**Screening titanium vacancies in crystals that contain oxygen for a given defect formation energy**

Which of 12 titanium vacancies in crystals that contain oxygen has a defect formation energy of 13.638 eV, within 0.050 eV? The defect formation energy is calculated with MACE-MPA-0+D3(BJ) in MACE, one candidate at a time. Maximum shift of a host atom for each candidate, from earlier calculations:

| candidate | crystal structure | defect | max. shift of a host atom (Å) |
|---|---|---|---|
| BaSr2Ti3O9 | P-3m1 | Ti vacancy (site 1 of 2), cell of 29 atoms | 0.13 |
| Ba2TiO4 | I4/mmm | Ti vacancy, cell of 34 atoms | 0.43 |
| BaTiO3 | P4mm | Ti vacancy, cell of 29 atoms | 0.34 |
| Ba2ZrTiO6 | Pmm2 | Ti vacancy, cell of 39 atoms | 0.30 |
| SrTiO3 | Amm2 | Ti vacancy, cell of 29 atoms | 0.20 |
| Sr3Ti2O7 | I4/mmm | Ti vacancy, cell of 23 atoms | 0.16 |
| ZrTi3O8 | Cmmm | Ti vacancy (site 2 of 2), cell of 23 atoms | 0.25 |
| KLaTi2O6 | Amm2 | Ti vacancy, cell of 39 atoms | 0.32 |
| BaSrTi2O6 | R3m | Ti vacancy (site 2 of 2), cell of 29 atoms | 0.74 |
| HfTi3O8 | Cmmm | Ti vacancy (site 2 of 2), cell of 23 atoms | 0.16 |
| ZrHfTi2O8 | Cm | Ti vacancy (site 1 of 2), cell of 35 atoms | 0.37 |
| TiO2 | P2_1/c | Ti vacancy, cell of 23 atoms | 0.27 |

Guide for the search: among titanium vacancies in crystals that contain oxygen, the maximum shift of a host atom and the defect formation energy have mostly moved in opposite directions in earlier results, a larger maximum shift of a host atom going with a lower defect formation energy.

1. Started with the Ti vacancy in Sr3Ti2O7. Its defect formation energy comes out at 14.692 eV.
2. The value is too high, so the next pick has a larger maximum shift of a host atom. The Ti vacancy in Ba2TiO4, with 0.43 Å, gives 13.618 eV.

This crystal meets the target of 13.638 eV. Search ended after two runs.